We search 10 crystals that contain palladium for a maximum atomic spin moment of 0.61 μB within 0.10 μB, computing one candidate at a time with LDA in VASP. For each candidate we already know the volume per atom from previous calculations, as the table shows.

| candidate | volume per atom (Å³) |
|---|---|
| CoPd (CsCl type) | 12.46 |
| Ni3Pd (Pmm2) | 11.27 |
| Fe3CoPd8 (P2/m) | 13.26 |
| Fe2Ni2Pd3Rh (Pmmm) | 12.44 |
| Ni3Pd (Pmmm) | 11.20 |
| FePd6Si (P4/mmm) | 13.63 |
| Mn2FePd3 (Cmmm) | 13.18 |
| CoNi3PdPt3 (P-4m2) | 12.51 |
| Fe3CoNiPd (P4mm) | 11.38 |
| SmGa2Pd2 (I4/mmm) | 17.81 |

For crystals that contain palladium, previous calculations show that volume per atom and maximum atomic spin moment mostly rise together. A larger volume per atom thus points to a larger maximum atomic spin moment, and we choose accordingly.

First you compute FePd6Si and get 3.15 μB. The value is too high. Next is Ni3Pd (Pmmm), whose volume per atom of 11.20 Å³ is smaller, and the result is 0.66 μB. The value is close enough to 0.61 μB, so this crystal is the answer.